This section asks which biaxial strain in the (001) plane gives Ge2PNO (Cc) a minimum direct gap of 2.109 eV, within 0.010 eV. Each run is a PBEsol calculation in VASP 6.6.1. Runs are only possible at the following settings: 0, +1.2, +2.4 and +3.6 %.

We start at 0 %, which gives 2.251 eV. Next came +2.4 %, which gave 2.108 eV. It was chosen because the first run, made at the outermost setting, had produced a value that was too high, leaving only the settings on one side. This meets the tolerance, and the search ends here, having taken two runs in total.